## Which biaxial strain in the (0001) plane gives ZrCdAu6Se6 (R3) the minimum direct gap I want

To find the biaxial strain in the (0001) plane at which the minimum direct gap of ZrCdAu6Se6 (R3) comes to 0.63 eV, give or take 0.01 eV, I did a series of PBEsol runs in GPAW 26.7.0. The only settings available for runs are -0.75, 0, +0.75 and +1.5 %.

The first run, at +1.5 %, gives 0.75 eV. Since the starting setting was already an extreme one and the result was too high, I could only move in one direction. The next run, with 0 %, gives 0.62 eV. That is close enough to 0.63 eV, so I ended the search here.